# Biaxial strain in the (001) plane needed to reach a target mean nearest-neighbour distance in WSnO5 (Cm)

The task is to find the biaxial strain in the (001) plane at which WSnO5 (Cm) has a mean nearest-neighbour distance of 1.920 Å, to within 0.001 Å. The calculations use PBEsol in the unnamed code. The runs were limited to -0.75, 0, +0.75 and +1.5 %, and any answer has to be chosen from among these settings.

We begin at −0.75 %, where the calculation gives 1.927 Å. The search began at one boundary of the settings, where the value proved too high. Moving to the only side left, it tries 0 % and finds 1.920 Å. This is close enough to 1.920 Å to stop, after two runs in total.